This search concerns Zr4Fe3Mo5 (C2/m): which strain along [010] under uniaxial stress brings its volume per atom to 16.501 Å³, within 0.009 Å³? Each run is a calculation with EAM in LAMMPS. The available settings are limited to -1, 0, +1 and +2 %, and no runs can be made at other values.

Starting at -1 %, the result is 16.383 Å³. The value obtained is too low. Physically, stretching a crystal usually gives it more volume. The search accordingly proceeds to 0 %, with a result of 16.444 Å³. Drawing a straight line through the last two results places the target at about +0.9 %. The run is made at +1 %, the nearest setting, and gives 16.504 Å³. This is within the tolerance, and the search ends here.